# The pressure needed for a set change in volume per atom of HfTaC2 (P4/mmm)

Which pressure brings the change in volume per atom of HfTaC2 (P4/mmm) to -6.08 % within 0.20 %? PBE runs in GPAW 26.7.0 decide it. Runs are possible only at 5, 10, 15 and 20 GPa.

Run 1, at 5 GPa, gives -1.69 %. With the first run at an end of the range and its value too high, only one direction is left. Running 10 GPa gives -3.25 %.

A straight line through the last two runs reaches the target near 19.1 GPa. The nearest available setting is 20 GPa, which gives -6.03 %. That meets the target of -6.08 % within tolerance after three runs. Search complete.

The runs are collected in the table below, earliest first.

```
pressure (GPa)  change in volume (%)
5                              -1.69
10                             -3.25
20                             -6.03
```